Suppose we need the lattice parameter a of TiNi2O4 (spinel) to be 8.7007 Å, to within 0.0200 Å. At which share of Ni replaced by Mn does that happen? Calculations with rigid-ion Morse in LAMMPS can tell us. Before you choose, check which settings are available. The calculations exist only for 0, 25, 50, 75 and 100 %.

At 75 %, the first run comes out at 8.6224 Å. That is too low. With only one run, we do not yet know which way to go, so a second run is made at 50 %. It gives 8.5456 Å. The last step went the wrong way, so the next run is on the other side, at 100 %. It gives 8.7000 Å. We are now within the tolerance, which ends the search after three runs.